### Target density of Ga3In5Se5S3 (Pm): scan over biaxial strain in the (001) plane

Calculations with PBE+D3(BJ) in VASP were run for Ga3In5Se5S3 (Pm) to find the biaxial strain in the (001) plane giving a density of 4.92 g/cm³, within 0.01 g/cm³. Runs were limited to 0, +1, +2 and +3 %, and the answer was sought among these settings only.

The first run, at 0 %, gave 5.01 g/cm³. The value at that point was too high. Since stretching a crystal usually lowers its density, the next run used +1 %, which gave 4.94 g/cm³. Since the last step had not gone far enough, the next run was at +2 %. The result was 4.88 g/cm³. Both +1 % and +2 % were run, and their results bracketed 4.92 g/cm³ without either falling inside the tolerance. The nearer one was +1 %, which gave 4.94 g/cm³. Joining the two results by a straight line suggested that the target would be met at about +1.3 %.